**Finding a crystal with a target band gap among crystals that contain selenium**

We screen 11 crystals that contain selenium for a band gap of 1.348 eV, allowing 0.070 eV, with sequential HSE06@PBE calculations in GPAW 26.7.0. The geometries stem from an earlier relaxation at the LDA level.

We list the known mean atomic mass of the candidates below.

\begin{tabular}{lr}
\hline
candidate & mean atomic mass (u) \\
\hline
Zn2SeS (P3m1) & 60.45 \\
Zn3SeS2 (Cc) & 56.54 \\
K2PtSeS (Pmmm) & 76.86 \\
Cd2HgSeS2 (Cm) & 94.75 \\
Mg3ZnSe4 (P3m1) & 56.77 \\
SiSe2O6 (P2\_1/c) & 31.34 \\
Zn4SeS3 (P3m1) & 54.58 \\
Mg3ZnTeSe3 (P1) & 62.85 \\
MgZnSe2 (P6\_3mc) & 61.91 \\
CdPbSe2 (P3m1) & 119.39 \\
Bi5SbTe5Se4 (Cm) & 141.37 \\
\hline
\end{tabular}

The choice of candidates follows a trend seen in earlier results for crystals that contain selenium. In these, a higher mean atomic mass usually comes with a smaller band gap.

The search begins with SiSe2O6, which yields 5.832 eV. This is too high, so we turn to a crystal with a higher mean atomic mass: Bi5SbTe5Se4, with a mean atomic mass of 141.37 u, gives 0.275 eV. A linear estimate from the last two results places the target near a mean atomic mass of 120.12 u. The nearest remaining candidate, CdPbSe2 with 119.39 u, yields 1.326 eV. The crystal thus meets the target of 1.348 eV, and no further candidate is needed.